A search was made for the shear strain between [1-100] and [11-20] that brought the mean nearest-neighbour distance of Sc2SnPbO6 (R3) to 2.118 Å, within 0.001 Å, using calculations with MACE-MPA-0 in MACE. The calculations were restricted to 0, +2.25, +4.5 and +6.75 %, and no other settings were available.

Starting at 0 %, the calculation gave a value of 2.123 Å. Because the opening run sat at an extreme of the range and its result exceeded the target, the search continued from the one side left open. Setting +2.25 % was tried next and yielded 2.118 Å. This met the target of 2.118 Å within the tolerance, and no further runs were made.